Search over the pressure for a desired lattice parameter a of SrAl2Si2 (P-3m1)

Which pressure gives SrAl2Si2 (P-3m1) a lattice parameter a of 4.151 Å, within 0.003 Å? To find out, we ran r2SCAN calculations in VASP at several settings. Only the settings 0, 1, 2 and 3 GPa were available for the runs.

The first run, at 0 GPa, gives 4.187 Å. Because pressure usually shortens the lattice parameters, a result that is too high tells us which side of the range to try next. We therefore choose 2 GPa and obtain 4.152 Å. With 4.152 Å at 2 GPa, the target of 4.151 Å is reached within the tolerance after two runs.